Selecting among crystals of space group Cm by minimum direct gap

Which of 14 crystals of space group Cm reaches a minimum direct gap of 0.38 eV, to within 0.04 eV? Candidates are calculated in turn with LDA in GPAW 26.7.0. Geometries come from a separate, earlier relaxation with rev-vdW-DF2.

The mean atomic mass of each candidate is already known and listed below.

```
candidate  mean atomic mass (u)
W2SeS3                     90.5
AlB4PN4                    15.7
ZnGe2SnO4                  49.2
AlB3P2N2                   18.7
B3AsN2                     22.6
SrSn3O4                    63.5
W2Mo2Te7S                 123.7
AlB2N3                     15.1
Hf2Se3S                   104.3
Ge3Pb5O8                   86.4
ZnGeSn2O4                  54.9
As4Te3S3                   77.9
CdGe2SnO4                  55.0
CdGeSn2O4                  60.8
```

Within crystals of space group Cm, those with a higher mean atomic mass have mostly shown a smaller minimum direct gap in earlier results, and the selection follows this rule.

The search opens with As4Te3S3, at 0.53 eV.

The value is too high, which points to a higher mean atomic mass. The next candidate, Ge3Pb5O8 at 86.4 u, gives 0.75 eV.

Against the rule of thumb, the value for Ge3Pb5O8 is further from the target than before. The mean atomic mass is therefore not all that counts, and further candidates follow. The next candidate, Hf2Se3S, has a higher mean atomic mass of 104.3 u, chosen because the last result was too high. Its result is 0.36 eV.

The search therefore ends here, with this crystal as the one sought.